The target was a density of 6.968 g/cm³, within 0.040 g/cm³, for Ca2AuN (Heusler), to be reached by choosing the pressure. The calculations were done with PBE in CP2K. Runs were possible only at 0, 2.5, 5, 7.5 and 10 GPa.

A first run was made at 0 GPa, giving 6.145 g/cm³. The last value was too low. The next setting, 5 GPa, was taken from the side indicated by the fact that pressure raises the density, and the run gave 6.587 g/cm³.

From the last two runs, a linear estimate placed the target near 9.3 GPa. The closest setting that could be used was 10 GPa, where the value was 6.955 g/cm³. That value was close enough to 6.968 g/cm³, and the search stopped there, having taken three runs.